## Finding the biaxial strain in the (0001) plane that gives In2SeS (P-6m2) the wanted strain normal to the plane

Which biaxial strain in the (0001) plane gives In2SeS (P-6m2) a strain normal to the plane of 0.571 %, within 0.100 %? Calculations with PBE+D3(BJ) in GPAW will tell us. The runs available to us cover -1.6, -0.8, +0.8 and +1.6 %, and nothing in between.

The first run, at +1.6 %, gives -1.141 %. We are too low at this point. The physics helps here: a crystal that is stretched in a plane usually gets thinner across it. So we move to +0.8 %, and that gives -0.559 %. A straight line through the last two runs hits the target at about -0.75 %. The nearest available setting is -0.8 %, and there we get 0.529 %. Close enough to 0.571 %, and the search ends after three runs.

Here are all the runs from above, listed in the order they were done.

| strain (%) | normal strain (%) |
|---|---|
| 1.6 | -1.141 |
| 0.8 | -0.559 |
| -0.8 | 0.529 |